The lattice parameter c of HfTiN2Cl2 (P2_1/m) is to reach 9.09 Å within 0.03 Å. The share of Cl replaced by Br needed is found by calculations with PBE+D3(BJ) in GPAW 26.7.0. Calculations can be run at 0, 25, 50, 75 and 100 % and at no other settings.

At 75 % the value is 9.25 Å. Too high, direction unknown from one run. Second run at 100 % gives 9.36 Å. By a straight line through the last two runs, the target lies at about 39 %. Run at 50 %, the nearest available: 9.11 Å. Done: 50 %, 9.11 Å, after three runs.